Adjustment of share of Ti replaced by Zn to reach a set lattice parameter a for TiRu (CsCl type)

The aim was to find the share of Ti replaced by Zn at which the lattice parameter a of TiRu (CsCl type) reached 3.085 Å, within 0.001 Å. This was determined by calculations with SevenNet-0 in SevenNet. Only the settings 0, 6.25, 12.5 and 25 % were open to calculation.

A first calculation at 6.25 % yielded 3.080 Å. Because the value was too low and the direction of change was not yet known, 25 % was tried next, with a result of 3.063 Å.

A straight line through the last two runs reached the target at about 0.7 %. The nearest available setting, 0 %, gave 3.086 Å. With this value inside the tolerance, the search was complete after three runs.